Using r2SCAN in VASP 6.6.1, we calculate the maximum gap near the Fermi level of 12 arsenic-doped crystals that contain tin one by one until we find a maximum gap near the Fermi level of 0.43 eV within 0.02 eV.

From earlier calculations we have the following values of distance to the site's neighbours for the candidates.

| candidate | crystal structure | defect | mean distance to neighbours (Å) |
|---|---|---|---|
| Si5Ge2SnC4 | R3 | As-doped, cell of 24 atoms | 2.3485 |
| SnO2 | Pa-3 | As-doped, cell of 24 atoms | 2.2598 |
| GeSnSb4Te8 | – | As-doped, sheet, cell of 28 atoms | 2.9459 |
| GeSn2Te2Se | P3m1 | As-doped, cell of 24 atoms | 3.0169 |
| Si5Sn | P3m1 | As-doped, cell of 24 atoms | 2.4251 |
| Si2GeSn | P-4m2 | As-doped, cell of 32 atoms | 2.4831 |
| Sn2SeO3 | R-3m | As-doped, cell of 24 atoms | 2.6307 |
| SnPbTeS | R3m | As-doped, cell of 28 atoms | 3.0025 |
| Si4SnC5 | I-4m2 | As-doped, cell of 50 atoms | 2.2401 |
| Si7Sn | I-42m | As-doped, cell of 32 atoms | 2.4633 |
| SnS2 | Fd-3m | As-doped, cell of 24 atoms | 2.5065 |
| SiGe2Sn | I-42d | As-doped, cell of 32 atoms | 2.5746 |

Previous results for arsenic-doped crystals that contain tin indicate that the maximum gap near the Fermi level is mostly smaller when the distance to the site's neighbours is larger. That helps us choose among the candidates.

1. For As-doped GeSn2Te2Se, the first crystal we calculate, the maximum gap near the Fermi level is 0.26 eV.
2. With the value too low, the next choice is As-doped GeSnSb4Te8, which has a smaller distance to the site's neighbours of 2.9459 Å and gives 0.57 eV.
3. From the last two results, a linear estimate gives a distance to the site's neighbours of about 2.9780 Å. Among the crystals not yet calculated, As-doped SnPbTeS is closest with 3.0025 Å. Its result is 0.42 eV.

So this is the crystal we were looking for.